**Screening crystals that contain lithium for a target density**

To find which of 10 crystals that contain lithium had a density of 5.7 g/cm³ (tolerance 0.1 g/cm³), I calculated the density candidate by candidate using MACE with MACE-MPA-0+D3(BJ). Each candidate's mean atomic mass was known in advance and is given here.

| candidate | structure | mean atomic mass (u) |
|---|---|---|
| LiHf2CuSe5 | Cmcm | 91.37 |
| LiCoO2 | R-3m | 24.47 |
| LiInSi | half-Heusler | 49.95 |
| Li2MgTa2O7 | I4/mmm | 42.67 |
| Li3AuH4O4 | Cm | 23.82 |
| Li2O | antifluorite | 9.96 |
| Li3AlGa2O6 | C2/m | 23.60 |
| Li2TaVO6 | R-3 | 34.18 |
| Li3TaNb2O9 | Cm | 35.44 |
| NaLiTaNbSe6 | R3 | 77.76 |

In earlier results for crystals that contain lithium, the density was mostly higher when the mean atomic mass was higher, which I used to pick the next candidate.

The first candidate was Li3AuH4O4, and its density came out as 4.4 g/cm³. Since the value was too low, I went for LiInSi, with a higher mean atomic mass of 49.95 u. It came out at 4.3 g/cm³. The step to LiInSi led away from the target, against expectation, so the mean atomic mass did not tell the whole story. The search continued. Since the value was too low, I went for NaLiTaNbSe6, with a higher mean atomic mass of 77.76 u. It came out at 5.7 g/cm³. The result was within the tolerance, so the search among the crystals ended here after three runs.